We seek the biaxial strain in the (001) plane that brings the volume per atom of K2PtSeS (Pmmm) to 23.2 Å³. The tolerance is 0.1 Å³. Calculations use LDA in VASP 6.6.1. Calculations are available only at -2.4, -1.6, -0.8 and 0 %.

At -1.6 %, the result is 23.4 Å³. The value so far is too high. Since stretching a crystal usually gives it more volume, the next run uses -2.4 %. It gives 23.1 Å³. It matches the target of 23.2 Å³ within the tolerance. No further runs are needed. An interpolation between the runs places exactly 23.2 Å³ at about -2.133 %.